## Adjusting number of layers to reach a chosen ionisation energy in CaH2O2 (P-3m1)

The task was to determine at which number of layers CaH2O2 (P-3m1) has an ionisation energy of 6.250 eV to within 0.006 eV. I answered it with HSE06@PBE runs in GPAW. I took the structures from an earlier relaxation at the PBE+D3(BJ) level. The available settings are limited to 1, 2, 3 and 4 layers, and I have no runs at any other value.

I started at 4 layers and obtained 6.199 eV. Because the first result was too low at the extreme setting, only one side of the range is left to search. I took 3 layers next and obtained 6.217 eV.

The value moved the right way, but not enough. The next run, at 2 layers, gave 6.248 eV. The result lies within the tolerance of the target, so no further runs are needed.

The table below lists all runs described above in the order in which I made them.

| layers | ionisation energy (eV) |
|---|---|
| 4 | 6.199 |
| 3 | 6.217 |
| 2 | 6.248 |